Among 14 crystals that contain zirconium, a crystal is sought whose minimum optical phonon frequency is 87 cm⁻¹ ± 10 cm⁻¹. Candidates are calculated one by one with LDA in SIESTA. Known bulk modulus of the candidates (earlier calculations):

| candidate | structure | bulk modulus (GPa) |
|---|---|---|
| ZrS | WC type | 162.66 |
| ZrCoP | half-Heusler | 193.82 |
| ZrTiSe2S2 | P3m1 | 45.75 |
| ZrGeO4 | Cmmm | 226.40 |
| ZrMoN2 | P-3m1 | 316.08 |
| ZrPbN2 | R-3m | 171.93 |
| Zr4CoIr3Sb4 | P-43m | 175.93 |
| ZrMoCN | R3m | 310.07 |
| ZrZnAg2 | Heusler | 147.83 |
| Zr3CN | R3c | 206.85 |
| ZrTiS4 | P-3m1 | 46.29 |
| ZrWS4 | P-6m2 | 60.66 |
| BaZrN2 | R-3m | 158.56 |
| ZrPtGe | half-Heusler | 172.02 |

Among crystals that contain zirconium, a higher bulk modulus has in earlier results mostly gone with a higher minimum optical phonon frequency. The choice of candidates follows this rule.

Starting with ZrPtGe, the calculated minimum optical phonon frequency is 184 cm⁻¹.

Since the value lies above the target, ZrWS4 is chosen for its lower bulk modulus of 60.66 GPa. It yields 25 cm⁻¹.

The value is below the target, which calls for a higher bulk modulus. ZrZnAg2, at 147.83 GPa, gives 132 cm⁻¹.

The closest result, 132 cm⁻¹, belongs to ZrZnAg2. According to the results and the rule that guided the search, the wanted crystal should have a bulk modulus of at least 60.66 GPa and at most 147.83 GPa. Since no untried candidate lies in this range, the search ends here, after three runs.